Using UPET with PET-OMAD-S, we looked for the share of Tl replaced by Cd at which CaTl (CsCl type) attains a longitudinal speed of sound of 2.789 km/s, accepting results within 0.040 km/s. Runs are available at 0, 33.3, 66.7 and 100 % and at no other settings.

The first run, at 66.7 %, gives 3.370 km/s. This is too high, and a single run does not tell us which way to go, so we made a second run at 0 %. It gives 2.771 km/s. This is within the tolerance of the target value, so the search ends here after two runs. By interpolation between the runs, the setting for exactly 2.789 km/s is about 2.0 %.